The task is to find, among 13 crystals of space group R-3m, the one with an elastic constant C12 of 143 GPa within 6 GPa. Calculations with PET-OMAD-S in UPET treat the candidates one by one. Earlier calculations provide the mean nearest-neighbour distance of every candidate. The table shows these values.

```
candidate  mean nearest-neighbour distance (Å)
K4CdBi2                                 3.2418
CaPbS2                                  2.8621
Ti4MoN5                                 2.0992
MoSiN2                                  1.9969
GeBiTe2                                 3.0129
SrAs2C                                  2.1213
Zr5Al2C3                                2.4226
HgPbTe2                                 3.0676
LuTlTe2                                 3.1068
LuOF                                    2.2613
SrNiCl6                                 2.3145
InAlN2                                  2.1349
In2O3                                   1.9446
```

Among crystals of space group R-3m, a larger mean nearest-neighbour distance mostly goes with a lower elastic constant C12, according to earlier results. The search uses this to choose candidates. The first candidate is Zr5Al2C3. Its elastic constant C12 is 75 GPa. That is too low, so the next candidate has a smaller mean nearest-neighbour distance: In2O3, with a mean nearest-neighbour distance of 1.9446 Å. It gives 145 GPa. This crystal meets the target of 143 GPa, so no further candidate follows.